Finding the biaxial strain in the (001) plane that gives NaPN2 (I-42d) the wanted c-axis lattice thermal conductivity at 300 K

Goal: the biaxial strain in the (001) plane that brings the c-axis lattice thermal conductivity at 300 K of NaPN2 (I-42d) to 10.0 W/(m K), within 0.2 W/(m K). Each run is a calculation with PBEsol in Quantum ESPRESSO 7.5. For reference, the settings that can be run are 0, +1.5, +3 and +4.5 %. Values in between cannot be computed directly.

First run: at 0 %, the value is 14.1 W/(m K).

The starting point was the extreme setting, and the value it produced was too high. Because no setting lies further out, the remaining candidates are all on one side. Running +3 % gives 11.2 W/(m K).

Linearly, the last two runs point to about +4.2 %. The run at +4.5 %, as close as the settings allow, gives 10.0 W/(m K).

The target of 10.0 W/(m K) is now met within the tolerance, so the search ends after three runs.

The table below lists all runs described above, in the order in which they were made.

| strain (%) | c-axis lattice thermal conductivity at 300 K (W/(m K)) |
|---|---|
| 0 | 14.1 |
| 3 | 11.2 |
| 4.5 | 10.0 |